Search over number of layers for a target energy above the bulk in PtSe2 (CdI2 type)

For PtSe2 (CdI2 type), we vary the number of layers until the energy above the bulk matches 0.754 J/m² within 0.004 J/m². All runs use PBE+D3(BJ) in GPAW. The available settings are limited to 1, 2, 3 and 5 layers.

A first run at 3 layers gives a value of 0.745 J/m². Since one run alone does not reveal the direction and the value is too low, we try 1 layer next and obtain 0.662 J/m². The change goes the wrong way, so the next run uses 5 layers, on the other side, and gives 0.754 J/m². This satisfies the tolerance, and the search concludes.